Which biaxial strain in the (100) plane gives Si2GeO6 (C222) an in-plane stress of -2.6 GPa, to within 0.6 GPa? This is determined by calculations with rigid-ion Morse in LAMMPS 22 Jul 2025. No settings other than -3, -1.5, +1.5 and +3 % can be run.

A first calculation at +1.5 % yields 2.9 GPa. More stretching needs more tensile stress. With the value too high, -1.5 % is the next setting, and it yields -2.8 GPa.

That meets the target of -2.6 GPa. Search complete. By interpolation, the setting for exactly -2.6 GPa is about -1.39 %.